Task: find the pressure at which ZrTi (CsCl type) has a volume per atom of 18.25 Å³, give or take 0.10 Å³. Each run uses PBE in Quantum ESPRESSO. Runs are only possible at 0, 5, 10 and 15 GPa.

The first run is at 0 GPa. It gives 19.98 Å³. The current value is too high. It is known that pressure lowers the volume per atom. This points towards 10 GPa, which gives 18.25 Å³. This is within the tolerance, so the search ends.